## Finding the biaxial strain in the (0001) plane that gives La2Cu2SnPb (P-6m2) the density we want

We run VASP with PBEsol on La2Cu2SnPb (P-6m2) and change the biaxial strain in the (0001) plane until the density lands on 8.186 g/cm³, within 0.010 g/cm³. The runs are limited to -1.6, -0.8, 0, +0.8 and +1.6 %, and nothing in between.

We start at 0 % and get 8.279 g/cm³. Right now we are too high. Here the physics helps: stretching a crystal usually lowers its density. That points us to +0.8 %, which gives 8.230 g/cm³. We take a linear estimate through the last two runs: about +1.52 %. The nearest available setting, +1.6 %, gives 8.185 g/cm³. This one lands close enough to 8.186 g/cm³, inside the tolerance, and the search ends.